We look for a crystal with a density of 7.321 g/cm³, give or take 0.100 g/cm³, among 10 crystals that contain manganese. The density is computed for one candidate after another, with PET-OMat-S in UPET.

The mean atomic mass of each candidate is known beforehand and is shown below.

```
candidate      structure  mean atomic mass (u)
Mn2Co2N             Cmmm                 48.35
Mn2As             P4/nmm                 61.60
MnCo3             P4/mmm                 57.93
MnTeSe            P2_1/c                 87.17
MnN               I4/mmm                 34.47
Li2V3MnO8            R3m                 24.97
Sr2MnO4           I4/mmm                 42.02
MnGa              P4/mmm                 62.33
MgMn6AlGa2As3      P-6m2                 57.32
MnCoO3               R-3                 32.37
```

Past results for crystals that contain manganese point the way: a higher mean atomic mass has mostly come with a higher density, and the choice follows from that.

The search begins with MnTeSe. Its density is 7.606 g/cm³. Being too high, this points towards a lower mean atomic mass. The candidate Mn2As, with a mean atomic mass of 61.60 u, gives 7.378 g/cm³. That fits the target of 7.321 g/cm³, so this crystal is the answer.